The strain along [001] under uniaxial stress at which Sr2ZrO4 (I4/mmm) attains a specified minimum direct gap

For Sr2ZrO4 (I4/mmm), the question is which strain along [001] under uniaxial stress yields a minimum direct gap of 3.080 eV, within 0.009 eV. The answer is sought through PBEsol calculations performed with FLEUR. Only the settings -2.4, -1.6, -0.8 and 0 % are accessible to the calculations.

At 0 %, the initial calculation yields 3.256 eV. An extreme setting was used for the first run, and the resulting value exceeded the target. The remaining settings all lie on one side of it. Of these, -1.6 % came next and gave 3.144 eV. On a linear estimate from the last two runs, about -2.51 % is required. The run at -2.4 %, closest to this, gives 3.084 eV. This lies within the tolerance, and the search ends here.